**Search among crystals that contain caesium for a given band gap**

Among 8 crystals that contain caesium, one with a band gap of 5.292 eV, within 0.200 eV, is sought. The band gap is obtained with PBE+D3(BJ) in CP2K 2026.2, one candidate per run. The volume per atom of each candidate is known from earlier calculations and is listed below.

```
candidate     structure  volume per atom (Å³)
Cs3I2Br            C2/m                 46.10
CsSnIBr2           Amm2                 42.59
Cs3LiGe4           Pnma                 34.88
CsKH2F4            I422                 16.89
CsSbH2O4           P2_1                 18.00
Cs2Pb2Br3Cl3       Fmmm                 39.03
CsAsH2O4           P2_1                 16.51
CsPH2O4            P2_1                 14.95
```

The candidates are crystals that contain caesium. For such crystals that contain caesium, earlier results link a larger volume per atom with a smaller band gap in most cases. The choice relies on this link.

The first calculation, for CsAsH2O4, yields a band gap of 3.775 eV.

The result is too low, so the next candidate has a smaller volume per atom: CsPH2O4, at 14.95 Å³. It gives 5.197 eV.

This crystal meets the target, which ends the search.